The density of Sn4TeSeS2 (Pm) depends on the pressure. Which pressure gives 6.625 g/cm³, within 0.040 g/cm³? PBEsol calculations in the unnamed code are used to find out. Runs are available only at 0, 1.5, 3 and 6 GPa.

Run 1 at 1.5 GPa gives 6.085 g/cm³.

Current value: too low. It is known that pressure raises the density. That points to 6 GPa, which gives 6.616 g/cm³. This is within the tolerance. The search ends.